To find a crystal with a minimum direct gap of 0.87 eV (within 0.06 eV) among 15 sheets that contain tin, I ran PBE+D3(BJ) calculations in VASP 6.6.1, one candidate after another.

Here are the mean nearest-neighbour distances of the candidates, as known from previous calculations:

```
candidate           form  mean nearest-neighbour distance (Å)
Sn3PbO4     single layer                                 2.22
ZnSnBr6         3 layers                                 2.63
HfSnSe4         2 layers                                 2.69
ZrSn3S8     single layer                                 2.57
PtSn2Se4S2  single layer                                 2.54
TiSn2S6     single layer                                 2.50
SnP2S6      single layer                                 2.10
HfSn3Se8    single layer                                 2.71
Sn2Se3S         3 layers                                 2.66
CdSn3O4     single layer                                 2.19
SnPb3O4     single layer                                 2.21
Pt3SnSe6S2  single layer                                 2.48
TiSn4S10    single layer                                 2.53
Pt3SnS8         2 layers                                 2.41
ZnSn2O3     single layer                                 2.11
```

Earlier results for sheets that contain tin show that those with a larger mean nearest-neighbour distance mostly have a smaller minimum direct gap, and I used that to guide the choice.

First up was HfSn3Se8, at 0.31 eV. Being below the target, this pointed towards a smaller mean nearest-neighbour distance, so I took TiSn4S10 next, with a mean nearest-neighbour distance of 2.53 Å, and got 1.00 eV. A linear estimate based on the last two runs points to a mean nearest-neighbour distance of about 2.56 Å, so I took ZrSn3S8, whose mean nearest-neighbour distance of 2.57 Å is the nearest remaining. It gave 1.26 eV. The result for ZrSn3S8 moved away from the target, against the rule of thumb, so the mean nearest-neighbour distance is clearly not all that counts. Being above the target, this pointed towards a larger mean nearest-neighbour distance, so I took HfSnSe4 next, with a mean nearest-neighbour distance of 2.69 Å, and got 0.90 eV. This crystal fits the target, so no further candidates needed checking.